Screening films that contain aluminium by electron affinity

Which of 13 films that contain aluminium had an electron affinity of 3.4 eV, within 0.1 eV? We calculated one candidate after another with r2SCAN in the unnamed plane-wave code. Each candidate's band gap, taken from earlier calculations, is given in the table.

<table>
<tr><th>candidate</th><th>crystal structure</th><th>film</th><th>band gap (eV)</th></tr>
<tr><td>Al3Ga3Sb2As4(010)</td><td>Cm</td><td>12.5 Å</td><td>0.868</td></tr>
<tr><td>AlAgSe2(110)</td><td>I-42d</td><td>10.7 Å</td><td>2.141</td></tr>
<tr><td>ScAlGaN3(11-20)</td><td>P3m1</td><td>8.1 Å</td><td>2.191</td></tr>
<tr><td>GaAlP2(11-20)</td><td>P3m1</td><td>7.7 Å</td><td>2.127</td></tr>
<tr><td>AlGa2N3(100)</td><td>Imm2</td><td>6.3 Å</td><td>2.305</td></tr>
<tr><td>AlGaIn2P4(010)</td><td>Cm</td><td>4.0 Å</td><td>2.252</td></tr>
<tr><td>GaAlN2(100)</td><td>P-4m2</td><td>11.0 Å</td><td>2.452</td></tr>
<tr><td>GaAlSb2(110)</td><td>I-42d</td><td>13.0 Å</td><td>0.891</td></tr>
<tr><td>AlGaIn3Sb5(11-20)</td><td>R3m</td><td>9.0 Å</td><td>1.008</td></tr>
<tr><td>LaAlO3(11-20)</td><td>R-3c</td><td>10.7 Å</td><td>4.257</td></tr>
<tr><td>ZnAlInO4(11-20)</td><td>R3m</td><td>4.9 Å</td><td>1.772</td></tr>
<tr><td>AlGa2SbAs2(11-20)</td><td>P3m1</td><td>8.2 Å</td><td>1.164</td></tr>
<tr><td>AlBN2(010)</td><td>Pmc2_1</td><td>10.1 Å</td><td>2.559</td></tr>
</table>

Earlier results for films that contain aluminium showed that those with a larger band gap mostly had a smaller electron affinity, and this guided the choice.

The search began with AlAgSe2(110), at 3.9 eV. To bring the value down, we picked AlBN2(010), with a larger band gap of 2.559 eV, and obtained 2.8 eV. A linear estimate from the last two results gave a band gap of about 2.331 eV. The closest remaining candidate was AlGa2N3(100) (2.305 eV), which gave 3.6 eV. The linear estimate pointed to a band gap of about 2.369 eV. Among the remaining candidates, GaAlN2(100) was nearest with 2.452 eV, and it gave 3.3 eV. This was the crystal the search had been looking for, found after four runs.